### A crystal with a chosen effective electron mass among crystals that contain cadmium

Among 14 crystals that contain cadmium, the task is to find one with an effective electron mass of 0.352 mₑ, within 0.010 mₑ. Candidates were run with PBEsol in SIESTA 5.4.2, one by one.

Below, each candidate is listed with its band gap as found in earlier calculations.

| candidate | structure | band gap (eV) |
|---|---|---|
| MgZnCd2O4 | Cmc2_1 | 0.61 |
| CdPb4Se5 | I-4m2 | 0.68 |
| ZnCdCl4 | I-4 | 3.51 |
| Cd8TeSe7 | P3m1 | 0.58 |
| In2CdSe3S | P1 | 0.94 |
| Mg3Zn2CdO6 | Cm | 1.39 |
| MnZnCdS3 | Imm2 | 1.58 |
| ZnIn4CdO8 | F-43m | 1.00 |
| Mg3Zn2CdTe6 | P3m1 | 1.23 |
| ZnCd3Te2Se2 | Pm | 0.45 |
| ZnAl4CdSe8 | C2 | 2.15 |
| CdZnS2 | P6_3mc | 1.47 |
| Cd5HgSeS5 | P3m1 | 0.62 |
| Mg3Cd3P4 | P-42m | 0.31 |

Earlier data on crystals that contain cadmium point the way here. Those with a larger band gap mostly show a larger effective electron mass. The search begins with Mg3Cd3P4, which gives 0.058 mₑ. The result lies below the target. We therefore moved to a larger band gap and tried MnZnCdS3 (1.58 eV), which gives 0.353 mₑ. The search is finished: this is the crystal that was sought, found after two runs.